At what strain along [001] under uniaxial stress does TaNb4N5 (Cm) reach a volume per atom of 10.73 Å³, within 0.01 Å³? I worked it out with r2SCAN calculations in VASP 6.6.1. My runs are limited to -3, -2, -1 and 0 %, with nothing in between.

At 0 % the first calculation gives 10.85 Å³.

The current value is too high. I went to -2 % because stretching a crystal usually gives it more volume, and that run returned 10.73 Å³.

That is within the tolerance, so I stopped there.